Target: a uniaxial stress of -0.75 GPa for Pb2BrClF2 (P4mm), within 0.10 GPa, reached by adjusting the strain along [100] under uniaxial stress. Each run is a PBE calculation in VASP. The available settings are limited to -3, -1.5, +1.5 and +3 %.

At +3 %, the first result is 1.25 GPa. The value so far is too high. Since more stretching needs more tensile stress, +1.5 % was run next. It gave 0.64 GPa. A linear estimate from the last two runs puts the target near -1.9 %. The closest setting available is -1.5 %, which gives -0.68 GPa. This is within the tolerance of the target, and the search ends.